### Finding the thickness of a film with (110) faces at which Si3C (Imm2) has a given mean nearest-neighbour distance

Exercise: at which thickness of a film with (110) faces does the mean nearest-neighbour distance of Si3C (Imm2) reach 1.895 Å, within 0.002 Å? We answer this with calculations using PET-OMat-S in UPET. The runs can be done at 6.5, 9.7, 12.9 and 16.1 Å. No other settings are possible.

At 9.7 Å, the first calculation gives 1.885 Å. The value is below the target. We do not yet know the direction. A second run at 12.9 Å gives 1.895 Å. The run at 12.9 Å gives 1.895 Å, within the tolerance. The answer is 12.9 Å, found after two runs.